The formation energy of crystals that contain gallium: a search for a given value

Calculations with LDA in VASP are performed on one candidate at a time to find which of 10 crystals that contain gallium has a formation energy of -2.07 eV/atom, within 0.09 eV/atom.

Earlier calculations provide the volume per atom for each candidate, as summarized below.

| candidate | structure | volume per atom (Å³) |
|---|---|---|
| LiGaO2 | P6_3/mmc | 10.5 |
| Ba2GaInO4F2 | I4/mmm | 13.4 |
| GaFeAg2Te4 | I-4 | 27.6 |
| GaInAsN | P3m1 | 18.0 |
| Al2Ga3In3Sb8 | Cm | 30.2 |
| Ga3InAs2P2 | Amm2 | 22.1 |
| Ga2InBSb4 | P3m1 | 26.5 |
| GaFe2As | P2_1 | 11.8 |
| GaInSe3 | Cm | 23.6 |
| ZnGaNiBi | P3m1 | 17.8 |

Earlier results indicate that, within crystals that contain gallium, the formation energy mostly rises with the volume per atom: those with a larger volume per atom have a higher formation energy. The search was directed on this basis.

A value of -0.25 eV/atom is found for the first candidate, GaFe2As. To lower the result, a crystal with a smaller volume per atom is selected: LiGaO2 (10.5 Å³). Its calculation yields -2.13 eV/atom. This crystal is therefore the one that was sought, and the search was concluded after two runs.